At what biaxial strain in the (0001) plane does the density of Si6GeSn5 (P3m1) come to 4.53 g/cm³ (within 0.01 g/cm³)? To find out, we ran PBE calculations in Quantum ESPRESSO. Runs can only be done at the following settings: -3, -2, -1 and 0 %.

The first run, at 0 %, gives 4.31 g/cm³.

Given that stretching a crystal usually lowers its density, and with the last value too low, the search moves on to -1 %. That run gives 4.38 g/cm³.

From a straight line through the last two points, the target should be at roughly -3.1 %. At -3 %, the nearest setting, we get 4.53 g/cm³.

The target of 4.53 g/cm³ is met within the tolerance, and the search ends here.

Here are all the runs described above, in the order we did them:

```
strain (%)  density (g/cm³)
0                      4.31
-1                     4.38
-3                     4.53
```